Our task is to find a crystal. It should have a transverse speed of sound of 2.86 km/s, within 0.10 km/s. The candidates are 12 crystals of two elements, and we calculate them one by one with PBEsol in the unnamed code. Earlier calculations give the volume per atom of each candidate. The table below lists these values.

```
candidate    structure  volume per atom (Å³)
CuRu3       Cu3Au type                13.027
Hf5Se4            I4/m                20.547
Ge3C             P-3m1                17.382
SnC7             P-43m                 7.963
TiPt3       Cu3Au type                14.824
Sc2O3             Pnma                10.135
CuSe       zinc blende                19.676
Si11Ge            P3m1                20.245
TaV2       cubic Laves                14.603
SrPd5           P6/mmm                18.074
PtRu5              R32                13.574
NiMo3       Cu3Au type                14.029
```

The volume per atom is a good guide here. For crystals of two elements, earlier results show that a larger volume per atom mostly means a lower transverse speed of sound. We choose candidates with this in mind. The search starts at TaV2. There the transverse speed of sound is 1.93 km/s. This falls short of the target. Next we look for a smaller volume per atom. We take CuRu3, whose volume per atom is 13.027 Å³. It yields 3.16 km/s. A linear estimate from the last two results places the target near a volume per atom of 13.411 Å³. The closest remaining candidate is PtRu5, at 13.574 Å³, giving 3.60 km/s. The result for PtRu5 moved away from the target. This goes against the rule of thumb. So the volume per atom is not all that counts. We continue the search. We need to come down, so we try NiMo3, whose volume per atom of 14.029 Å³ is larger. The calculation gives 2.91 km/s. Here we have found the crystal we were looking for. No more candidates need checking.